We want the biaxial strain in the (001) plane at which Nb3Si (I-4) has a density of 7.47 g/cm³, give or take 0.01 g/cm³. The runs below use SevenNet-0 in SevenNet. For this one, runs can be done at -2.25, -1.5, -0.75 and 0 % and nowhere in between.

Starting at -2.25 %, the run gives 7.53 g/cm³. The value so far is too high. Since stretching a crystal usually lowers its density, the next setting to try is -1.5 %, and that gives 7.48 g/cm³. The result is within the tolerance around the target, which ends the search after two runs.